Let's find a crystal among 13 crystals of space group Cm whose volume per atom is 23.86 Å³, within 0.90 Å³. We run SevenNet 0.13.0 with SevenNet-l3i5 on one candidate at a time.

Here is the mean atomic mass of each candidate, known before the search starts.

```
candidate,mean atomic mass (u)
Zn3HgTeS3,78
Al3Ga2InP6,43
Ga2InAs3,80
ZrSnPb2O6,72
Cd6Te3Se2S,104
MgCd7O8,59
Y3Sc2InN6,46
AlGaIn2P4,56
Fe3Co3Ni4Pd2,66
MgZnCd3Te5,106
AlGa2Cd3Bi3Te3,126
Zn4CdTe5,101
Al2GaB2N5,22
```

We can use a trend from earlier results: among crystals of space group Cm, the mean atomic mass and the volume per atom mostly rise together. So when the volume per atom should be larger, we pick a candidate whose mean atomic mass is higher. We start with MgCd7O8, and its volume per atom comes out as 16.44 Å³. With the value below the target, Ga2InAs3 is tried next for its higher mean atomic mass of 80 u. The result is 25.70 Å³. If we draw a straight line through the last two points, the target sits near a mean atomic mass of 76 u. The nearest remaining candidate is Zn3HgTeS3, at 78 u, which gives 24.02 Å³. This is the one, so we stop the search here.